# Required biaxial strain in the (0001) plane for a given maximum zone-centre phonon frequency without LO shift of AgSbTeSe (P3m1)

I want to know at what biaxial strain in the (0001) plane the maximum zone-centre phonon frequency without LO shift of AgSbTeSe (P3m1) comes to 138 cm⁻¹, within 1 cm⁻¹, and I determine this from PBE calculations run in CP2K 2026.2. For this check, calculations are possible at -2, -1, 0 and +2 % only, and I cannot add intermediate settings.

A first calculation at −2 % yields 155 cm⁻¹.

The first run was at the end of the setting range, and its value was too high. With only one direction left, I moved to −1 %, which gave 150 cm⁻¹.

A linear estimate from the last two points puts the target near +1.4 %. I ran the closest setting, +2 %, and got 138 cm⁻¹.

This value is acceptable, and I stopped the search.

The complete run log, in order of execution, is as follows.

| strain (%) | max. phonon at Γ, no LO shift (cm⁻¹) |
|---|---|
| −2 | 155 |
| −1 | 150 |
| 2 | 138 |